**Finding the right share of Ga replaced by Al for the volume per atom of GaCo (CsCl type)**

We looked for the share of Ga replaced by Al that brings the volume per atom of GaCo (CsCl type) to 11.599 Å³, with a tolerance of 0.020 Å³, using PET-OMat-S in UPET 0.3.1. Our choice was restricted to the settings we could actually run, which were 0, 25, 50, 75 and 100 %.

At 75 %, the result is 11.671 Å³. Since this is too high and we do not yet know which way the value changes, we also ran 25 %, which gives 11.869 Å³. Drawing a straight line through the last two results puts the target near 93 %, so we ran the closest available setting, 100 %, and got 11.589 Å³. That lies within the tolerance of the target, so no more runs are needed.